**Adjusting the biaxial strain in the (100) plane to reach a set density in Cu3Pt (C2/m)**

The biaxial strain in the (100) plane at which the density of Cu3Pt (C2/m) attains 12.95 g/cm³, within 0.02 g/cm³, was located by means of r2SCAN calculations in GPAW 26.7.0. Runs are available at -2.25, -1.5, -0.75 and 0 % and at no other settings.

The first calculation, at −1.5 %, gave 12.83 g/cm³. It is known that stretching a crystal usually lowers its density. With the current value too low, the search moved to −2.25 %, where the result was 12.94 g/cm³. The result is within the tolerance, and no further runs were needed. In total the search took two runs.